The question is which strain along [001] under uniaxial stress brings the volume per atom of YSc2Ga2N5 (Imm2) to 11.08 Å³, within 0.01 Å³. Calculations with PET-OMAD-S+D3(BJ) in UPET answer it. Runs are possible only at -1.6, -0.8, 0, +0.8 and +1.6 %.

At 0 %, the first result is 10.99 Å³. The value so far is too low. It is known that stretching a crystal usually gives it more volume. This points to +0.8 %. The run there gave 11.03 Å³.

Fitting a straight line to the last two points puts the target at about +1.80 %. The run at +1.6 %, the nearest option, gives 11.08 Å³. This is close enough to 11.08 Å³. The search is complete.